Goal: find among 14 crystals that contain nickel one with a density of 10.552 g/cm³ within 0.200 g/cm³. Candidates are calculated one after another using PET-OMat-S in UPET 0.3.1. Each candidate's mean atomic mass is known in advance:

| candidate | structure | mean atomic mass (u) |
|---|---|---|
| Fe5Ni3Pt2 | P4/mmm | 84.55 |
| Mn3Co3Ni2N2 | P4mm | 48.70 |
| Fe3Ni2 | Fmmm | 56.98 |
| Mn2CoNiGe2 | P-6m2 | 62.13 |
| Zn5NiO6 | P3m1 | 40.13 |
| AlInNi2Cu2 | P3m1 | 64.38 |
| Y2NiIr | Heusler | 107.18 |
| Hf3NiSi4 | Pm | 88.31 |
| Co2NiRu3 | P-3m1 | 79.96 |
| Ni2AgSn | F-43m | 85.99 |
| Ga2Ni3Sn2 | C2/m | 78.99 |
| Ni2Pt | P-3m1 | 104.16 |
| Al4NiCu2Pt | Pmm2 | 61.10 |
| MnFe2Ni7Pt2 | Pmm2 | 80.64 |

Guide for this search: among crystals that contain nickel, those with a higher mean atomic mass mostly have a higher density. This comes from earlier results.

Ni2Pt is calculated first. It gives 13.608 g/cm³. That is too high. Next comes a crystal with a lower mean atomic mass: Co2NiRu3, at 79.96 u. It gives 10.678 g/cm³. The target was 10.552 g/cm³. This crystal meets it. No further candidates are needed.